Target volume per atom for Ni5Pd2PtSi8 (Pm) and the biaxial strain in the (100) plane that yields it

Search for Ni5Pd2PtSi8 (Pm): at what biaxial strain in the (100) plane is the volume per atom equal to 12.53 Å³, within 0.03 Å³? Each run is a PBEsol calculation in VASP 6.6.1. Runs are available only at -4.5, -3, -1.5 and 0 %.

The search starts at -4.5 %. The result is 12.42 Å³. Current value: too low. It is known that stretching a crystal usually gives it more volume. That points to -3 %, which gives 12.54 Å³.

This meets the target of 12.53 Å³. No further runs. Exactly 12.53 Å³ would lie at about -3.12 %, interpolated between runs.